## Locating the pressure at which MgZnSn2O4 (P4/nmm) attains a prescribed band gap

For MgZnSn2O4 (P4/nmm), the aim is to find the pressure at which the band gap comes to 1.312 eV within 0.004 eV. Calculations with LDA, carried out in CP2K 2026.2, settle the matter. All structures had first been relaxed with PBE+D3(BJ), and the present calculations were carried out on these relaxed structures. Runs are possible at no settings other than 0, 1, 2, 3 and 4 GPa, so the question can be answered only to within the spacing of this set.

At 0 GPa, the starting point, the result is 1.338 eV. The search began at an end of the available settings, where the result proved too high. With every remaining option on the opposite side, the natural next step was 1 GPa, and it produced 1.325 eV. Taking the last two results as lying on a straight line gives an estimate of about 2.0 GPa for the target. The closest setting available is 2 GPa, where the calculation gives 1.314 eV. This meets the target 1.312 eV within the tolerance, which concludes the search after three runs.